## Search among crystals of three elements for a target density

Which of 13 crystals of three elements has a density of 4.718 g/cm³, within 0.400 g/cm³? Candidates are calculated one after another with SevenNet-0 in SevenNet 0.13.0.

For each candidate, the known mean atomic mass is given in the following table.

| candidate | mean atomic mass (u) |
|---|---|
| ZrHfMn4 (P6_3mc) | 82 |
| Hf4C3N (Pm-3m) | 96 |
| VBO3 (R-3c) | 22 |
| TiNb2O6 (P-3m1) | 37 |
| Lu4CdPd (F-43m) | 153 |
| Ca3PF3 (Pm-3m) | 30 |
| ZrTiO4 (P2_1/c) | 34 |
| MnPtSn (half-Heusler) | 123 |
| HfTi2N3 (P-3m1) | 53 |
| Zn4P2S (P4/mmm) | 51 |
| BeNiPt2 (P4/mmm) | 114 |
| Zr2CN (P4/mmm) | 52 |
| In6As5P (Cm) | 91 |

The choice is guided by a trend seen in earlier results for crystals of three elements: the mean atomic mass and the density mostly rise together.

The first candidate is ZrHfMn4, with a density of 9.480 g/cm³.

Since the value is too high, Ca3PF3 is calculated next for its lower mean atomic mass of 30 u. The result is 2.280 g/cm³.

A linear estimate from the last two results places the target near a mean atomic mass of 48 u. The closest remaining candidate, Zn4P2S at 51 u, yields 4.559 g/cm³.

The search among the crystals ends here, since this one fulfils the condition.